# Identifying a crystal with a required lattice parameter a among crystals of space group R-3c

We sought, among 8 crystals of space group R-3c, a crystal with a lattice parameter a of 5.7869 Å, within 0.0400 Å. The lattice parameter a was calculated for one candidate at a time with revTPSS in VASP 6.6.1. The following table gives the known mean atomic mass for every candidate.

```
candidate  mean atomic mass (u)
ScBO3                     20.75
InBO3                     34.73
AlF3                      20.99
TaAgO3                    67.36
ScBiO3                    60.39
LaScO3                    46.37
GaF3                      31.68
LiBiO3                    52.78
```

The choice of the next candidate draws on earlier results for crystals of space group R-3c, in which a higher mean atomic mass was mostly accompanied by a larger lattice parameter a.

Starting with GaF3, the calculated lattice parameter a is 4.9608 Å. Since the result is too low, a candidate with a higher mean atomic mass was selected, namely ScBiO3 (60.39 u), which gives 5.7756 Å. This crystal meets the requirement, and no further candidates were examined.